Screening crystals of space group Cm for a target density

Problem: which of 14 crystals of space group Cm has a density of 4.38 g/cm³, within 0.09 g/cm³? The density is calculated for one candidate at a time with GFN1-xTB in tblite.

The candidates, with their known mean atomic mass, are:

```
candidate   mean atomic mass (u)
Si3Ge9Sn4                   75.8
Si8GeSn2Pb                  61.8
Si4Ge3Sn                    56.1
Ga3As2P                     65.0
Al7InAs3P5                  42.7
AlB4AsN4                    20.1
Ge5C7                       37.3
Si5SnC4                     30.7
Si3GeSn3                    73.3
B8P3N5                      15.6
Ga4SbAs2P3                  64.3
Al8GaInP10                  35.5
AlGa3In2P6                  54.3
Si7Ge2SnC2                  40.4
```

Among crystals of space group Cm, earlier results show that the density is mostly higher where the mean atomic mass is higher. This rule guides the search. To start, we take Al7InAs3P5, which gives 3.22 g/cm³. To bring the value up, the next candidate has a higher mean atomic mass: Ga3As2P (65.0 u). It returns 4.60 g/cm³. Next, a linear estimate gives a mean atomic mass of about 61.4 u, and Si8GeSn2Pb, with 61.8 u, is the closest candidate left. It gives 4.09 g/cm³. As the value falls short of the target, the next candidate should have a higher mean atomic mass. This is Ga4SbAs2P3, at 64.3 u, which gives 4.49 g/cm³. After four runs, the search stops. Given the results and the guiding rule, the wanted crystal should have a mean atomic mass between 61.8 u and 64.3 u, yet no candidate still untried lies in that range. Of all the crystals computed, Ga4SbAs2P3 came closest, with 4.49 g/cm³.